# Choosing the share of S replaced by Se that gives CdHg5S6 (Pm) a wanted lattice parameter b

This search concerns CdHg5S6 (Pm) and its lattice parameter b. The target is 4.39 Å, with a tolerance of 0.01 Å. The setting to vary is the share of S replaced by Se, and the runs use PBE in the unnamed plane-wave code. The available settings are limited to 0, 16.7, 50, 83.3 and 100 %.

The first run is at 50 %. It gives 4.33 Å.

This is too low. With one run, the right direction is unknown. The second run uses 100 %. Its result is 4.42 Å.

Drawing a straight line through the last two results gives about 83 % for the target. The nearest setting available is 83.3 %. It yields 4.39 Å.

This value is close enough to 4.39 Å. The search ends after three runs.